The question is which shear strain between [001] and [110] gives K2Te (antifluorite) a minimum direct gap of 2.85 eV, with a tolerance of 0.01 eV. r2SCAN+D3(BJ) calculations in GPAW settle it. The calculations start from structures already relaxed with LDA. Runs are restricted to 0, +2.25, +4.5 and +6.75 %, and the search is confined to these settings.

The first run, at 0 %, gives 2.95 eV. The opening run, at the extreme setting, gave a value above the target. That leaves settings on a single side, and +4.5 % came next, with a result of 2.89 eV. Drawing a straight line through the last two results puts the target near +7.5 %. The run at +6.75 %, the nearest setting, gives 2.85 eV. That result is within the tolerance, and the search stops after three runs.

The table below lists every run described above, in the order in which they were made.

```json
[
  {"strain (%)": 0, "minimum direct gap (eV)": 2.95},
  {"strain (%)": 4.5, "minimum direct gap (eV)": 2.89},
  {"strain (%)": 6.75, "minimum direct gap (eV)": 2.85}
]
```